Our question is this: which biaxial strain in the (0001) plane brings the volume per atom of Rb4PdPtC4 (P-3m1) to 27.5 Å³, to within 0.2 Å³? To find out, we run calculations with PET-MAD-S 1.6 in UPET. The available settings are -3, -1.5, 0, +1.5 and +3 %, and runs can only be done at these values.

The first run, at -3 %, gives 24.5 Å³. Our result is too low, so we need to move the setting. We know that stretching a crystal usually gives it more volume. That points us to -1.5 %, which gives 25.2 Å³. A linear estimate based on the last two runs points to about +3.4 %. At +3 %, the nearest available setting, the result is 27.5 Å³. We have hit the target of 27.5 Å³ closely enough, so no more runs are needed. In total the search took three runs.